We want to find the strain along [100] under uniaxial stress at which In2SbN (Cm) has a volume per atom of 23.301 Å³, give or take 0.020 Å³. To get there, we run PET-MAD-S 1.6 in UPET. Keep in mind that the choices are -3.6, -2.4, -1.2 and 0 %. We can't do a run at any other setting.

First try: 0 %, which gives 23.399 Å³. We know that stretching a crystal usually gives it more volume. With the current value too high, the sensible next step is -2.4 %, and that gives 23.163 Å³. A straight line through the last two runs hits the target at about -1.0 %. The nearest setting we can use is -1.2 %, which gives 23.292 Å³. So we're within the tolerance, and that ends the search.